A crystal with a chosen minimum direct gap among crystals of three elements

This search covers 14 crystals of three elements. The target minimum direct gap is 2.00 eV, within 0.10 eV. Candidates are calculated one after the other with PBE in Quantum ESPRESSO 7.5. These calculations start from structures relaxed with another method, PBEsol.

The mean atomic mass is already known for each candidate:

| candidate | mean atomic mass (u) |
|---|---|
| Al7InP8 (R3m) | 34.5 |
| Mg3Cd2O5 (I4/mmm) | 37.8 |
| GaInO3 (Cm) | 46.5 |
| ZrHfO4 (Cmmm) | 55.6 |
| GaBAs2 (R3m) | 57.6 |
| InOF (Fddd) | 49.9 |
| CaPbF4 (R-3m) | 53.9 |
| KPbCl3 (cubic perovskite) | 70.5 |
| Cd4HgS5 (I-4) | 81.1 |
| CdPbSe2 (R3m) | 119.4 |
| Li5TaO5 (C2/m) | 26.9 |
| LiMgN (Pnma) | 15.1 |
| V2ZnO6 (C2) | 29.3 |
| LuNbO4 (P-4m2) | 55.3 |

The choice uses a trend seen before in crystals of three elements. Crystals of this kind with a higher mean atomic mass mostly have a smaller minimum direct gap.

1. ZrHfO4 is calculated first. The minimum direct gap is 3.71 eV.
2. Above the target. Next candidate: Cd4HgS5, with a higher mean atomic mass of 81.1 u. Result: 0.81 eV.
3. A linear estimate places the target near a mean atomic mass of 70.6 u. The next candidate is KPbCl3 (70.5 u), the closest of those remaining, with a result of 1.97 eV.

This crystal is the one sought. The search ends.